The aim here is to find which of 11 crystals of three elements has a mean nearest-neighbour distance of 2.028 Å within 0.030 Å, calculating the mean nearest-neighbour distance with PET-OMat-S in UPET for one candidate at a time.

The mean atomic mass, already known for each candidate, is listed in the following table.

| candidate | structure | mean atomic mass (u) |
|---|---|---|
| AlCu4Ag3 | Pmm2 | 76 |
| Sc3V3Bi2 | Amm2 | 88 |
| TiNiGe | Pnma | 60 |
| Ti2Si3Ge | C2 | 42 |
| Co3RuSi8 | Pmmm | 42 |
| Pd4Si3Ge | Pm | 73 |
| Cs2PtI6 | Fm-3m | 136 |
| HfVF6 | Fm-3m | 43 |
| NbPdGe | P4/nmm | 91 |
| ZrVF6 | Fm-3m | 32 |
| MoSi3C4 | P3m1 | 29 |

Since earlier results for crystals of three elements mostly pair a higher mean atomic mass with a larger mean nearest-neighbour distance, candidates were chosen with this in mind. TiNiGe is taken first, and its mean nearest-neighbour distance comes to 2.453 Å. Being too high, the result leads to MoSi3C4, a candidate with a lower mean atomic mass of 29 u. Its calculation gives 1.909 Å. A straight line through the last two results puts the target at a mean atomic mass of about 36 u. Of the candidates left, ZrVF6 comes nearest, at 32 u, and it gives 2.037 Å. This is the crystal the search was looking for, so no further candidates were examined.